## Finding a target band gap among crystals of space group I-4m2 that contain sulfur

I tried to identify which of 14 crystals of space group I-4m2 that contain sulfur has a band gap matching 0.403 eV within 0.080 eV. For this I ran PBEsol calculations in VASP 6.6.1, one candidate at a time. I started from the known mean atomic mass of the candidates, listed below.

| candidate | mean atomic mass (u) |
|---|---|
| W4SN | 130.2 |
| MgScS2I | 52.1 |
| GaGeSbS4 | 56.1 |
| Cd5SeS4 | 76.9 |
| Zn3TeS2 | 64.6 |
| Hg3SeS2 | 124.1 |
| Mg5SeS4 | 32.9 |
| MgCd4S5 | 63.4 |
| Zn2Cd3TeS4 | 72.4 |
| GeBi2S4 | 88.4 |
| NaLiZnS2 | 31.9 |
| LiZnInS2 | 50.3 |
| Hg5Se2S3 | 125.7 |
| LaAlS3 | 52.4 |

I chose the next candidate based on earlier results for crystals of space group I-4m2 that contain sulfur, where a higher mean atomic mass usually comes with a smaller band gap. The first candidate I calculated was Mg5SeS4, and its band gap came out as 2.849 eV. The value was too high. I therefore picked Hg3SeS2, with a higher mean atomic mass of 124.1 u, and got 0.000 eV. Since the result was below the target, I moved to a lower mean atomic mass and tried GeBi2S4 (88.4 u), which gave 0.000 eV. To bring the result up, I went to Zn2Cd3TeS4, which has a lower mean atomic mass (72.4 u). Its result was 0.357 eV. This crystal is the one I was looking for, so the search ended there.